The task was to find, by calculation with r2SCAN in VASP 6.6.1, the biaxial strain in the (001) plane at which InAg6Sn (P4/mmm) has a density of 9.88 g/cm³ within 0.02 g/cm³. Keep in mind that we can run it at -4.5, -3, -1.5 and 0 %, and at no other setting.

Starting at 0 %, the result was 9.81 g/cm³. Up to now the value is too low. It is known that stretching a crystal usually lowers its density. Following that, the search moves on to −1.5 %, where the result is 9.87 g/cm³. This result is close enough to 9.88 g/cm³, so no further runs are needed. The search took two runs in total.